Selection of crystals that contain strontium by formation energy

The search seeks, among 8 crystals that contain strontium, one with a formation energy of -0.60 eV/atom to within 0.08 eV/atom, calculating each candidate in turn with PBEsol in the unnamed code.

Earlier calculations give the following volumes per atom for the candidates.

```
candidate    structure  volume per atom (Å³)
SrZrO2             R3m                 18.70
SrCd2O3           Cmmm                 15.91
Sr4AlGa3Ge4      P-6m2                 24.33
Sr2SiGeN4          I-4                 13.56
SrYCoO4           Cmcm                 11.69
Sr3Zn4Sb4         Immm                 25.45
Sr2ZrPbO6         Amm2                 14.70
Sr2CrMoO6        Fm-3m                 11.65
```

The choice is guided by earlier results for crystals that contain strontium, in which the formation energy is mostly higher where the volume per atom is larger.

For Sr3Zn4Sb4, the first candidate, the formation energy comes out as -0.49 eV/atom. Too high, so the search turns to a smaller volume per atom, choosing SrZrO2 (18.70 Å³), which gives -2.47 eV/atom. The last two results, joined by a straight line, point to a volume per atom near 25.07 Å³. Among those left, Sr4AlGa3Ge4 at 24.33 Å³ is closest, and it gives -0.55 eV/atom. It is thus the crystal sought, found after three runs.